## ScRu (CsCl type): biaxial strain in the (001) plane required for a target Fermi velocity

Calculations with PW91 in FLEUR MaX-R8.1 serve to find the biaxial strain in the (001) plane at which the Fermi velocity of ScRu (CsCl type) equals 5.086 ×10⁵ m/s within 0.009 ×10⁵ m/s. All structures used here had previously been relaxed with PBE. No settings other than -1.5, -0.75, 0, +0.75 and +1.5 % were accessible to the calculations.

A first calculation at 0 % gives 5.065 ×10⁵ m/s. This is too low, and a single run does not show which way to go, so a second run is made at -0.75 %. It gives 5.112 ×10⁵ m/s. The search ends without a match. The settings -0.75 % and 0 % are neighbours whose results bracket the target of 5.086 ×10⁵ m/s, though both miss the tolerance. The closest result is that of 0 %, at 5.065 ×10⁵ m/s, and a linear estimate puts the target at about -0.34 %.